Data for GaIn5N6 (Pmm2): density against biaxial strain in the (001) plane

At which biaxial strain in the (001) plane does the density of GaIn5N6 (Pmm2) reach 6.41 g/cm³, within 0.01 g/cm³? This is determined by calculations with PBE in the unnamed code. No settings other than 0, +1.5, +3 and +4.5 % were considered in the calculations.

A first run is made at 0 %. It gives 6.58 g/cm³. The next run used +3 %, which gave 6.46 g/cm³. This setting was chosen on the side indicated by physics, since stretching a crystal usually lowers its density and the preceding value was too high. The last two runs, joined by a straight line, place the target at about +4.2 %. At +4.5 %, the nearest setting available, 6.41 g/cm³ is obtained. The target 6.41 g/cm³ is thereby reached within the tolerance, and no further runs were made.

In the table below, the runs described above are given in chronological order.

| strain (%) | density (g/cm³) |
|---|---|
| 0 | 6.58 |
| 3 | 6.46 |
| 4.5 | 6.41 |